To find the share of Te replaced by Se at which ZnCd3Te3S (Amm2) attains a density of 5.248 g/cm³, within 0.010 g/cm³, we performed a series of HSE06 calculations with VASP. Since runs are possible only at 0, 33.3, 66.7 and 100 %, the answer is restricted to these values.

Starting at 0 %, we obtain 5.455 g/cm³. With the first run at the edge of the range giving too high a value, the search could continue in one direction only, and the run at 66.7 % then gave 5.330 g/cm³. Although the change went the right way, it was too small, and the next calculation was therefore made further on, at 100 %. It yields 5.243 g/cm³. This value lies within the tolerance, so the search was complete after three runs.